Problem: which of 12 point defects in crystals that contain nitrogen has a defect formation energy of 8.359 eV within 0.300 eV? The defect formation energy is calculated one candidate at a time with PBEsol in VASP 6.6.1.

Earlier calculations give the following values of outward shift of the neighbours for the candidates.

```
candidate   crystal structure                                              defect  mean outward shift of neighbours (Å)
Mg2GeSnN4                  Pc                        Sn vacancy, cell of 31 atoms                                  0.24
MgCN2                    R-3m                        Mg vacancy, cell of 31 atoms                                  0.16
Zr3HfCN3                  R3m                 Zr-on-Hf antisite, cell of 32 atoms                                  0.03
Ti4CN3                   R-3m  Ti vacancy (next to 3 C and 3 N), cell of 31 atoms                                  0.06
WMoN2                    Imm2    W-on-Mo antisite (site 2 of 2), cell of 24 atoms                                 −0.02
ScAlGaInN4               P2/m                 In-on-Al antisite, cell of 32 atoms                                  0.12
AlGa2N3                Cmc2_1                 Ga-on-Al antisite, cell of 24 atoms                                  0.04
SiGe5N8                    Pm           N vacancy (site 3 of 8), cell of 27 atoms                                 −0.12
ZrNbN2                  P-6m2                        Zr vacancy, cell of 35 atoms                                  0.06
Zr2CN                    R-3m                         C vacancy, cell of 27 atoms                                  0.09
TiWN2                    P3m1  N vacancy (next to 3 Ti and 1 W), cell of 31 atoms                                 −0.15
AlGaAsN                   R3m                         N vacancy, cell of 27 atoms                                 −0.16
```

Rule from earlier results, limited to point defects in crystals that contain nitrogen: a larger outward shift of the neighbours mostly goes with a higher defect formation energy. This rule guides the choice.

The first run, on the N vacancy in SiGe5N8, yields 2.635 eV. The value is below the target, which calls for a larger outward shift of the neighbours. The Mg vacancy in MgCN2, at 0.16 Å, gives 6.811 eV. Since the value lies below the target, the Sn vacancy in Mg2GeSnN4 is chosen for its larger outward shift of the neighbours of 0.24 Å. It yields 8.221 eV. This crystal is the one sought, and the search ends after three runs.